**Locating a chosen change in volume per atom among point defects in crystals that contain oxygen**

This section searches 8 point defects in crystals that contain oxygen for a crystal with a change in volume per atom of -2.5 %, to within 0.2 %. Each candidate in turn is calculated in the unnamed plane-wave code with r2SCAN+rVV10+SOC. Each candidate has a distance to the site's neighbours known from earlier calculations. These values appear in the following table.

| candidate | crystal structure | defect | mean distance to neighbours (Å) |
|---|---|---|---|
| PbO | P6_3mc | Sb-doped, cell of 32 atoms | 2.0704 |
| TiO2 | I4_1/amd | 10% Pd | 1.9780 |
| RuO2 | rutile | 12.5% Cd | 2.1801 |
| SnO | P4/nmm | Pb-doped, cell of 32 atoms | 2.3580 |
| PbO2 | Pa-3 | 6.25% Ge | 1.9359 |
| ZnO | zinc blende | 6.25% Pb | 2.3080 |
| NbAlO4 | C2/m | 25% Ga | 1.9664 |
| GaAgO2 | R-3m | Pb-doped, cell of 52 atoms | 2.1950 |

Earlier results for point defects in crystals that contain oxygen show that those with a larger distance to the site's neighbours mostly have a larger change in volume per atom. This trend guides the choice of candidates. A first calculation, for Pb-doped GaAgO2, yields a change in volume per atom of 3.0 %. This is too high, so a crystal with a smaller distance to the site's neighbours comes next: PbO2 with 6.25% Ge, with 1.9359 Å. It gives -2.5 %. The crystal sought is therefore this one, found within the tolerance of the target after two runs.